The question for InAsS4 (single layer) is at which biaxial strain in its plane its work function reaches 6.262 eV, within 0.009 eV. I am answering it with revPBE calculations in SIESTA 5.4.2. I can only run calculations at the following settings: 0, +1, +2 and +4 %.

I started at 0 %, which gives 6.080 eV. First run: extreme setting, value too low. Remaining settings lie on one side. Run at +2 % gives 6.181 eV. From a straight line through the two most recent points, the target should be near +3.6 %. Running at +4 %, the closest available setting, gives 6.264 eV. The run at +4 % gives 6.264 eV, which meets the target. I needed three runs.